The question is at which share of S replaced by Se the density of InS (Pnnm) equals 5.62 g/cm³, to within 0.05 g/cm³. It is answered by PET-MAD-S 1.6+D3(BJ) calculations carried out in UPET 0.3.1. Runs are available only at the following settings: 0, 25, 50, 75 and 100 %.

At 75 %, the calculated value is 5.84 g/cm³.

The value is too high, and the direction of change is not yet known. A second run at 50 % gives 5.60 g/cm³.

The result agrees with the target of 5.62 g/cm³ within the tolerance. The search is complete after two runs.